Candidates: 13 films with (100) faces. Target ionisation energy: 5.790 eV, within 0.060 eV. Method: PBEsol in Quantum ESPRESSO, one candidate at a time.

Known values of the band gap, from earlier calculations, are as follows:

```
candidate,crystal structure,film,band gap (eV)
CsTlP2S6(100),Imm2,14.2 Å,1.697
LaClO(100),P4/nmm,6.1 Å,3.893
Sc2GeTe2Se2(100),Imm2,5.6 Å,0.531
Mg5TeS4(100),I-4m2,6.2 Å,1.807
Al2Ga2InP5(100),I-4m2,3.9 Å,1.674
Al2In3As5(100),Imm2,8.4 Å,1.121
In3As2P(100),Imm2,8.5 Å,0.968
HfO2(100),I4_1/amd,4.0 Å,4.307
MgZn2S3(100),I-4m2,3.8 Å,2.951
BaCaZr2O6(100),Imm2,5.8 Å,3.473
ZrO2(100),P4_2/nmc,14.3 Å,3.449
Ga3SbAs2(100),C2,12.4 Å,0.629
Al2Ga2P3Cl3(100),C2,5.1 Å,1.230
```

Earlier results cover films with (100) faces. In these, the ionisation energy is mostly higher where the band gap is larger. The search uses this as a guide. The first candidate is Al2Ga2InP5(100). Its ionisation energy comes out at 5.496 eV. The result is too low. Next is Mg5TeS4(100), with a larger band gap (1.807 eV). It gives 5.009 eV. The result for Mg5TeS4(100) moved away from the target. This goes against the rule of thumb. The band gap alone does not decide the outcome. Because the value is below the target, ZrO2(100) is tried next, since its band gap of 3.449 eV is larger. It returns 5.764 eV. This crystal fits the requirement. No further candidates are needed.